Target: a maximum zone-centre phonon frequency without LO shift of 371.8 cm⁻¹ ± 0.9 cm⁻¹ for MgZn3S4 (P3m1). Runs with PET-OMat-S in UPET 0.3.1 vary the biaxial strain in the (0001) plane until the target is met. Runs are possible only at -1.5, -0.75, 0, +0.75 and +1.5 %.

The first try uses 0 % and yields 379.7 cm⁻¹.
That is too high. One run does not show which way to go, so a second run follows at -1.5 %. It gives 390.0 cm⁻¹.
A straight line through the last two results puts the target at roughly +1.15 %. At +1.5 %, the nearest setting available, the value is 371.7 cm⁻¹.
The value falls within the tolerance. No further run is needed.

In order of execution, the runs are as follows.

```
strain (%)  max. phonon at Γ, no LO shift (cm⁻¹)
0                                          379.7
-1.5                                       390.0
1.5                                        371.7
```